Determining the thickness of a film with (101) faces needed for a given mean nearest-neighbour distance of SnO2 (rutile)

Here the aim is to adjust the thickness of a film with (101) faces until the mean nearest-neighbour distance of SnO2 (rutile) comes within 0.0020 Å of 2.0268 Å. Each run is a calculation with HSE06 in the unnamed code. Only the settings 5.3, 8, 10.7 and 13.3 Å are available for the calculations.

We begin at 8 Å and obtain 2.0171 Å.
Because the value is too low and one run gives no sense of direction, we make a second run, at 5.3 Å. This gives 1.9855 Å.
The last step went the wrong way, so we turn to the other side and try 13.3 Å. This gives 2.0257 Å.
This lies within the tolerance, and we stop the search at this point.

All of the calculations described above are gathered below, listed in the order in which they were made.

```json
[
  {"thickness (Å)": 8, "mean nearest-neighbour distance (Å)": 2.0171},
  {"thickness (Å)": 5.3, "mean nearest-neighbour distance (Å)": 1.9855},
  {"thickness (Å)": 13.3, "mean nearest-neighbour distance (Å)": 2.0257}
]
```